A target density sought across crystals of space group P4/nmm

Calculations with r2SCAN in the unnamed plane-wave code are used to find, among 9 crystals of space group P4/nmm, one whose density equals 11.81 g/cm³ within 0.30 g/cm³. One candidate is calculated at a time.

The mean atomic mass of each candidate is already known and is listed below.

```
candidate,mean atomic mass (u)
ZrReH,93
BaZnSbF,86
SnO,67
Ta2C,125
CaO,28
SbP2,61
As2S,61
BaHCl,58
SrCuS2,54
```

For crystals of space group P4/nmm, earlier results indicate that mean atomic mass and density mostly rise together. Candidates with a higher mean atomic mass are therefore expected to have a higher density. The first candidate is SbP2, with a density of 4.88 g/cm³. This result is too low. A crystal with a higher mean atomic mass is therefore next. This is Ta2C, with a mean atomic mass of 125 u. It gives 15.53 g/cm³. A linear estimate from the last two results places the target near a mean atomic mass of 103 u. The closest remaining candidate is ZrReH, at 93 u, which yields 11.67 g/cm³. This crystal is the one that was sought, and the search ends here.